Target: a mean nearest-neighbour distance of 3.399 Å, give or take 0.060 Å. Candidates: 10 crystals that contain potassium. Method: SCAN in VASP 6.6.1, one crystal per run. Known beforehand, the mean atomic mass of the candidates:

| candidate | structure | mean atomic mass (u) |
|---|---|---|
| K3Bi | Fm-3m | 82 |
| K2MgO2 | Immm | 27 |
| KCdCClO3 | P-6m2 | 35 |
| K3NaTe2 | P-4m2 | 66 |
| KScZr2O6 | Pmm2 | 36 |
| KPTeH2O3 | Cm | 31 |
| KLaTi2O6 | Amm2 | 37 |
| KFe2As2 | I4/mmm | 60 |
| KLaHf2O6 | Amm2 | 63 |
| KLaZr2O6 | Pmm2 | 46 |

For crystals that contain potassium, earlier results point one way: a higher mean atomic mass mostly comes with a larger mean nearest-neighbour distance. The choice of candidate follows this. The first crystal calculated is KFe2As2. Result: 2.565 Å. The value falls short. A higher mean atomic mass should help, so K3Bi, at 82 u. It gives 3.720 Å. The result is above the target, so we move to a lower mean atomic mass. K3NaTe2 has 66 u and gives 3.428 Å. So this is the crystal we were looking for.